We look for a crystal with a Debye temperature of 407.12 K, allowing 4.00 K, among 9 crystals that contain iron. One candidate at a time is calculated with MACE-MPA-0 in MACE.

The table below lists each candidate with its mean atomic mass, which is known in advance.

| candidate | mean atomic mass (u) |
|---|---|
| FeCoNi6 (P4/mmm) | 58.4 |
| MnFeNi5Pt (Pmmm) | 74.9 |
| MnFeS2O8 (Amm2) | 25.2 |
| MnFeB2 (Pmc2_1) | 33.1 |
| Fe3Ni4Pd4Pt (Pmm2) | 85.3 |
| Fe3CoNi6Pt2 (Pm) | 80.7 |
| FeNi6Pt (Pmm2) | 75.4 |
| Mn2FeCo (Pmm2) | 56.2 |
| Fe2Mo2N (P4/mmm) | 63.5 |

To choose among the candidates, we use what earlier results for crystals that contain iron show: a higher mean atomic mass mostly comes with a lower Debye temperature. We begin with MnFeNi5Pt. Its Debye temperature comes out as 448.72 K. Since the result lies above the target, we turn to a crystal with a higher mean atomic mass. This is Fe3CoNi6Pt2, at 80.7 u, and it gives 408.72 K. Fe3CoNi6Pt2 meets the target with 408.72 K, after two runs.